## Search over pressure for a target lattice parameter a of Si3C (R3m)

Calculations (r2SCAN, the unnamed code) are used to find at which pressure the lattice parameter a of Si3C (R3m) equals 3.41 Å, to within 0.01 Å. Calculations can be carried out at 0, 5, 10 and 15 GPa and at no other settings.

A first run at 5 GPa gives 3.35 Å. Because pressure usually shortens the lattice parameters, and the value obtained so far is too low, the search was moved to 0 GPa. This run gave 3.40 Å. This is within the tolerance, and the search ends.